The question here is what strain along [001] under uniaxial stress brings the mean nearest-neighbour distance of RbNaH2O2 (Pm) to 1.471 Å, within 0.001 Å. Runs with PBEsol in VASP are used to find it. Within this data set, results can only be looked up at -3, -2, -1 and 0 %.

Starting at 0 %, the calculation gives 1.484 Å.
The value so far is too high. Since stretching a crystal usually moves its atoms apart, the next run uses -2 %, which gives 1.475 Å.
Drawing a straight line through the last two results puts the target near -2.9 %. The closest setting that can be used is -3 %, and it gives 1.471 Å.
That lies close enough to the target of 1.471 Å, so no further runs are needed.